### Ba3ZrTi2O9 (P4/mmm): the biaxial strain in the (001) plane required for a prescribed band gap

We sought the biaxial strain in the (001) plane at which the band gap of Ba3ZrTi2O9 (P4/mmm) reaches 1.796 eV, within 0.005 eV, using PBEsol calculations in VASP. Runs can be carried out only at -1, -0.5, 0, +0.5 and +1 %, with no intermediate settings.

Starting at 0 %, we obtain 1.746 eV.

As the value falls short of the target and one run alone gives no indication of direction, we tried -1 % next and obtained 1.794 eV.

The result lies close enough to 1.796 eV to fall within the tolerance, and no further runs are needed.